## Reaching a target lattice parameter a in HfC (rock salt) by adjusting the share of C replaced by F

We want to find the share of C replaced by F at which HfC (rock salt) has a lattice parameter a of 4.620 Å, give or take 0.001 Å. To find it, we run PBEsol calculations in the unnamed plane-wave code. The available settings are limited to 0, 3.7, 6.25 and 12.5 %.

The first run, at 0 %, gives 4.607 Å. The value from the first run, made at one end of the range of settings, is too low. The remaining candidates all lie on one side of it. Taking 3.7 % next, we get 4.614 Å. From a straight line through the previous two runs, the estimate is about 6.9 %. The next run is at 6.25 %, as near to it as we can get, giving 4.617 Å. That moved toward the target without reaching it. The next run is further on, at 12.5 %, and gives 4.620 Å. This lies within the tolerance around the target of 4.620 Å, and the search stops after four runs.